To determine the pressure that gives Al3O4 (Imma) a density of 3.72 g/cm³ (within 0.01 g/cm³), I performed calculations with r2SCAN in the unnamed code. Calculations are available only at the following settings: 0, 1.5, 3 and 6 GPa.

The first run, at 3 GPa, gives 3.67 g/cm³.

The value so far is too low. Since pressure raises the density, I move to 6 GPa, which gives 3.72 g/cm³. With this result inside the tolerance, no further runs are needed. The search took two runs.